The in-plane stress of MgO (rock salt) as a function of biaxial strain in the (111) plane

The aim here is to find the biaxial strain in the (111) plane at which the in-plane stress of MgO (rock salt) reaches -5.873 GPa, within 0.600 GPa. The calculations use PBE in SIESTA. Calculations were possible only at -1.6, -0.8, +0.8 and +1.6 %.

Starting with +1.6 %, we get 5.556 GPa. The value so far is too high. Since more stretching needs more tensile stress, the next setting should lie on the side that corrects this, so we try -0.8 %, which gives -2.888 GPa.

A straight line through the last two runs reaches the target at about -1.65 %. The nearest available setting is -1.6 %, which gives -6.049 GPa. With this result inside the tolerance, we can stop the search.